### Which of the crystals of space group R-3m that contain selenium has the wanted mean nearest-neighbour distance

Goal: which of 14 crystals of space group R-3m that contain selenium has a mean nearest-neighbour distance of 2.723 Å, within 0.020 Å? Mean nearest-neighbour distance calculated one candidate at a time, with r2SCAN+D3(BJ) in VASP. Each candidate's mean atomic mass is already available. Here it is.

```
candidate,mean atomic mass (u)
P2Te2Se,79
SnSe2,92
Sb2Se3,96
Sb2TeSe2,106
Bi2Sb2Se3,128
Rb2SeBr3Cl3,66
TaSe2,113
LiSbSe2,72
Ga2TeSe2,85
Sb2Te2Se,116
Bi2Te2Se,150
Se,79
GeSe2,77
Al2TeSe2,68
```

For crystals of space group R-3m that contain selenium, a higher mean atomic mass mostly goes with a larger mean nearest-neighbour distance. That is from earlier results. We use it to pick the next candidate. First calculation, LiSbSe2: 2.801 Å. Over target, so lower mean atomic mass next. Candidate Rb2SeBr3Cl3, mean atomic mass 66 u. Result: 2.711 Å. That matches the target of 2.723 Å. This is the crystal we looked for.